### A search of films with (11-20) faces for a given electron affinity

We seek, among 9 films with (11-20) faces, a crystal whose electron affinity is 3.39 eV to within 0.06 eV. Each candidate is calculated in turn using PBEsol in VASP 6.6.1. The crystal structures were relaxed beforehand with PBE.

Values of band gap for the candidates, known from earlier calculations, are given in the table.

| candidate | crystal structure | film | band gap (eV) |
|---|---|---|---|
| InN(11-20) | wurtzite | 10.7 Å | 0.327 |
| Si4Ge2SnC3(11-20) | R3m | 3.5 Å | 0.582 |
| ScAlN2(11-20) | P3m1 | 10.0 Å | 2.216 |
| ZnO(11-20) | wurtzite | 9.9 Å | 1.177 |
| Al2GaIn2P5(11-20) | R3m | 6.0 Å | 0.620 |
| Ge(11-20) | P6_3/mmc | 8.1 Å, H-capped | 1.276 |
| Ge5Sn(11-20) | P3m1 | 8.4 Å, H-capped | 0.652 |
| BP(11-20) | R-3m | 6.4 Å | 0.377 |
| AlInAsP(11-20) | R3m | 12.4 Å | 1.024 |

For films with (11-20) faces, earlier results indicate that the electron affinity is mostly smaller where the band gap is larger. The choice of candidates follows this trend. The first candidate is InN(11-20). Its electron affinity comes out as 5.07 eV. The value exceeds the target, so the choice moves to a larger band gap. Ge(11-20) (1.276 eV) gives 3.37 eV. The result meets the target of 3.39 eV, so this is the crystal that was looked for.